## On the biaxial strain in the (0001) plane required for a given volume per atom of ZnTe (wurtzite)

The question considered here is which biaxial strain in the (0001) plane gives ZnTe (wurtzite) a volume per atom of 28.689 Å³, to within 0.020 Å³. It is answered with Stillinger-Weber calculations carried out in LAMMPS. The set of settings at which calculations were possible is limited to -0.5, 0, +0.5 and +1 %.

Calculated at 0 %, the value is 28.386 Å³.

Given that the present result is too low, and given that stretching a crystal usually gives it more volume, the appropriate next setting is +1 %. It gives 28.702 Å³.

The result is therefore within the tolerance, and the search concludes.